## Finding the right strain along [11-20] under uniaxial stress for a chosen volume per atom in InSe (P6_3/mmc)

The question here is which strain along [11-20] under uniaxial stress brings the volume per atom of InSe (P6_3/mmc) to 30.961 Å³, within 0.010 Å³. We answer it with rVV10 calculations in the unnamed code. The choice is limited to the settings that can actually be calculated, namely -1, -0.5, 0, +0.5 and +1 %.

A first calculation at -0.5 % yields 30.810 Å³. Physics gives a clear hint here, since stretching a crystal usually gives it more volume. As the value so far is too low, the next step is +0.5 %, which yields 30.959 Å³. That is close enough, and the search ends.